## Screening crystals of four elements for a target formation energy

Among 13 crystals of four elements, one with a formation energy of −2.818 eV/atom, within 0.100 eV/atom, is sought. Candidates are calculated one at a time with optB88-vdW in SIESTA.

For each candidate, the volume per atom from earlier calculations is as follows.

| candidate | structure | volume per atom (Å³) |
|---|---|---|
| V2W2Te7Se | Pm | 25.472 |
| Mg2InCuS4 | I-42m | 22.720 |
| AlIn2B3As6 | Cm | 20.408 |
| TaNbMoP3 | Amm2 | 15.709 |
| Zn4CdSe2S3 | R3m | 22.337 |
| Ba2TiSnO6 | Fm-3m | 13.867 |
| Ba2TaOsO6 | P4/mmm | 13.682 |
| Na2TaNbO6 | C2 | 13.691 |
| CaMgBiF | P4/nmm | 22.522 |
| LiLuH2F2 | R3m | 12.077 |
| Pt3IrSi3Ge | Pm | 15.846 |
| GaBAsP | R3m | 17.784 |
| Ta2Sn2Pb4O13 | Imm2 | 14.881 |

In earlier results for crystals of four elements, the formation energy is mostly higher where the volume per atom is larger. Candidates are chosen accordingly.

First candidate: CaMgBiF, giving −1.982 eV/atom.

Since the value is too high, the search moves to a smaller volume per atom: AlIn2B3As6 (20.408 Å³), giving 0.036 eV/atom.

The result for AlIn2B3As6 goes the wrong way, showing that volume per atom is not all that counts. The search continues. To bring the value down, Ba2TaOsO6 with a smaller volume per atom (13.682 Å³) is calculated next: −2.800 eV/atom.

The value falls inside the tolerance, so the search stops with this crystal.